Volume per atom screening of crystals that contain cadmium

Among 11 crystals that contain cadmium, we look for one whose volume per atom equals 30.69 Å³ within 0.50 Å³. VASP 6.6.1 calculates the volume per atom at the PBEsol level for one candidate at a time. We have the mean atomic mass for all candidates in advance, as listed here.

| candidate | mean atomic mass (u) |
|---|---|
| ZrCdH3 (Cmcm) | 41.3 |
| CdSnPN (P3m1) | 69.0 |
| Cd5TeSe2S2 (R3m) | 91.2 |
| CdHg3SeS3 (Amm2) | 111.2 |
| Lu2CdSe4 (spinel) | 111.2 |
| Cd2TeSe (C2) | 107.8 |
| Mg5Cd3Te8 (P222) | 92.5 |
| Cd2Cu3Se2S3 (R3m) | 67.0 |
| Zn4CdSe2S3 (R3m) | 62.8 |
| CdSnPbTe3 (Cm) | 136.9 |
| Mg2ZnCdSe4 (P4mm) | 67.8 |

For crystals that contain cadmium, earlier results link a higher mean atomic mass to a larger volume per atom in most cases, and the search follows this trend.

1. First, Mg2ZnCdSe4 yields 20.44 Å³.
2. Too low. The next choice is CdHg3SeS3, with a higher mean atomic mass of 111.2 u, and it returns 26.18 Å³.
3. That is too low, so the next candidate has a higher mean atomic mass: CdSnPbTe3, at 136.9 u. It gives 30.47 Å³.

That value meets the target, which identifies this crystal and ends the search.